Problem: at which share of Pb replaced by Ta does the density of SiGe4Pb3 (P-43m) reach 7.230 g/cm³, to within 0.040 g/cm³? We answer this with PBE calculations in GPAW. Keep in mind that calculations are available only at 0, 33.3, 66.7 and 100 %, so the answer has to be one of these settings.

At 0 %, the first calculation yields 6.509 g/cm³. A value that is too low at an extreme setting leaves only one direction open. Accordingly, 33.3 % was examined next, and it gave 6.763 g/cm³.

A straight line through the last two runs reaches the target at about 95 %. The nearest available setting is 100 %, which gives 7.221 g/cm³. The target is met within the tolerance, and the search is complete.